Which of 13 crystals of three elements has a volume per atom of 8.8 Å³, within 0.9 Å³? I calculate the volume per atom with PBE in VASP 6.6.1, one candidate at a time. The table gives the known mean atomic mass of each candidate.

```
candidate	structure	mean atomic mass (u)
CsPb4As3	P4/mmm	148.31
Li2CuF3	I4/mmm	22.40
CaFe4P2	P4_2/mnm	46.49
PrMn10Si2	P4/nmm	57.42
BaNi8As4	I4/m	69.74
SrFe3Ge	P4/nmm	65.56
TiSiO4	I4_1md	23.32
TmNi8P5	Pmmn	56.67
Hg5Te4S	I4/mmm	154.54
W2MoS9	Cmmm	62.68
ZnCdTe2	P-4m2	108.25
LiBiO3	R-3c	52.78
Nb2FeGe4	Cmcm	76.03
```

My choice was guided by earlier results for crystals of three elements. In these, a higher mean atomic mass mostly comes with a larger volume per atom. For TmNi8P5, the first candidate, I get 12.4 Å³. That is too high, so I take a crystal with a lower mean atomic mass next: CaFe4P2, with 46.49 u. It gives 12.7 Å³. Contrary to the rule of thumb, CaFe4P2 took the value further from the target. The mean atomic mass clearly does not decide everything, and I go on. To bring the value down, I pick TiSiO4, with a lower mean atomic mass (23.32 u), and get 9.3 Å³. With this result, the search is complete. This is the crystal I was after.